### Mean nearest-neighbour distance of Al3InAs2P2 (R3m) and the biaxial strain in the (0001) plane required for a given value

Calculations with PBEsol in VASP are carried out at several values of the biaxial strain in the (0001) plane until the mean nearest-neighbour distance of Al3InAs2P2 (R3m) lies within 0.001 Å of 2.416 Å. Results can be obtained at -2.25, -1.5, -0.75 and 0 % and at no other setting.

The first calculation, at −2.25 %, yields 2.399 Å. The search has so far produced a value that is too low. Because stretching a crystal usually moves its atoms apart, it proceeds to −1.5 %, where the result is 2.405 Å. A linear estimate from the last two results places the target near −0.12 %. The closest setting that can be used is 0 %, which yields 2.416 Å. The result meets the target within the tolerance, and the search stops here, after three runs.